**Finding a crystal with a wanted defect formation energy among point defects in crystals that contain cadmium**

Using PBEsol in VASP, I calculated the defect formation energy for one candidate at a time, to find which of 9 point defects in crystals that contain cadmium reaches 2.5 eV within 0.1 eV.

The table below lists the maximum shift of a host atom of each candidate, as known from earlier calculations.

```
candidate    crystal structure                                               defect  max. shift of a host atom (Å)
ZnIn4CdO8                F-43m                     O interstitial, cell of 29 atoms                          0.720
Mg3Cd3Se2S4                 Cm            S vacancy (site 4 of 4), cell of 35 atoms                          1.061
ZnCdW2O8                    P2            W vacancy (4-fold site), cell of 23 atoms                          1.209
CdAs2                   I4_122                  As-on-Cd antisite, cell of 24 atoms                          0.057
Cd2SeS                    P3m1     Se-on-S antisite (site 1 of 2), cell of 32 atoms                          0.091
MgGa4CdO8                F-43m  O vacancy (next to 1 Cd and 3 Ga), cell of 27 atoms                          0.595
Na2CdPb                  F-43m                  Pb-on-Cd antisite, cell of 32 atoms                          0.127
Cd3HgTe4                    Pm                  Cd-on-Hg antisite, cell of 32 atoms                          0.008
CdPt3               Cu3Au type                         Cd vacancy, cell of 31 atoms                          0.071
```

For point defects in crystals that contain cadmium, earlier results indicate that the defect formation energy is mostly higher where the maximum shift of a host atom is larger. The choice of candidates followed this. I began with the Cd vacancy in CdPt3, whose defect formation energy came out as 1.3 eV. The result being too low, the next candidate was the Pb-on-Cd antisite in Na2CdPb, which has a larger maximum shift of a host atom (0.127 Å). It gave 0.3 eV. Against the rule of thumb, the Pb-on-Cd antisite in Na2CdPb took the value away from the target, which shows that the maximum shift of a host atom is not all that counts. The search continued from there. To bring the value up, the next crystal needed a larger maximum shift of a host atom. I took the O interstitial in ZnIn4CdO8, with 0.720 Å, and the result was 1.4 eV. To bring the value up, the next crystal needed a larger maximum shift of a host atom. I took the S vacancy in Mg3Cd3Se2S4, with 1.061 Å, and the result was 2.5 eV. This is the crystal sought. The search took four runs in total.